The task is to find, among 11 crystals of space group P3m1 that contain silicon, a crystal with a transverse speed of sound of 1.7 km/s, to within 0.1 km/s, calculating one candidate at a time with MACE-MPA-0 in MACE 0.3.16.

The earlier calculations give us the mean nearest-neighbour distance of every candidate, as the table shows:

| candidate | mean nearest-neighbour distance (Å) |
|---|---|
| MgSiN2 | 1.792 |
| Hf2NbSiC4 | 2.052 |
| GeSiC2 | 1.935 |
| Si5GeSnC5 | 1.958 |
| TiNb3SiC3 | 2.255 |
| TaNbSi | 2.560 |
| ZrNbSi | 2.565 |
| Ti2NbSiC4 | 2.006 |
| Si3Ge2Sn2C3 | 2.085 |
| Zr2NbSiC4 | 2.055 |
| V2Ni6Si3Ge | 2.399 |

So, going by earlier results for crystals of space group P3m1 that contain silicon, a larger mean nearest-neighbour distance mostly means a lower transverse speed of sound, and that is how the candidate is chosen.

The first calculation is for Si5GeSnC5, and the result is 4.2 km/s. We're above the target, so we pick TaNbSi, whose mean nearest-neighbour distance of 2.560 Å is larger. That gives 1.7 km/s. This is the one we wanted, and the search ends after two runs.